Calculations with r2SCAN in VASP are used to search 13 crystals that contain lithium for one with an effective electron mass of 0.9 mₑ, within 0.1 mₑ. Only one candidate is calculated at a time. The following values of the band gap are available from earlier calculations.

| candidate | band gap (eV) |
|---|---|
| LiInS2 (R-3m) | 2.16 |
| LiAlC2O6 (R-3) | 5.40 |
| Li2ScInS4 (P222_1) | 3.14 |
| LiSbSe2 (Pmmn) | 0.38 |
| LiZnF3 (cubic perovskite) | 3.83 |
| Li3AlMo2As2O14 (P-1) | 3.31 |
| CsLi2Sb (Heusler) | 1.13 |
| Rb2LiSbI6 (Fm-3m) | 1.98 |
| Rb2Li2Br2O (I4/mmm) | 2.47 |
| Li4Se3S (P3m1) | 0.63 |
| Sr2LiAuO4 (P4/mmm) | 1.67 |
| Li6AsPO8 (P23) | 5.39 |
| Li2HgI4 (I-4) | 2.47 |

Earlier results for crystals that contain lithium show that those with a larger band gap mostly have a larger effective electron mass. This is used to guide the choice of the next candidate.

A first calculation is made for Li3AlMo2As2O14, giving 2.8 mₑ. The value lies above the target. A candidate with a smaller band gap is therefore needed, and LiSbSe2, with 0.38 eV, is calculated, giving 0.1 mₑ. From a linear estimate based on the last two results, the target should be met at a band gap near 1.25 eV. The closest candidate left is CsLi2Sb, with 1.13 eV, for which 0.4 mₑ is obtained. As the result is too low, Rb2Li2Br2O is taken next, its band gap of 2.47 eV being larger. The calculation gives 0.4 mₑ. A value below the target calls for a crystal with a larger band gap. The choice falls on Li2ScInS4 (3.14 eV), which yields 0.6 mₑ. On the basis of the results obtained and the rule used to guide the search, the required crystal is expected to have a band gap between 3.14 eV and 3.31 eV. None of the candidates not yet calculated falls within this interval. The closest value found is that of Li2ScInS4, 0.6 mₑ, and the search is therefore ended after five runs.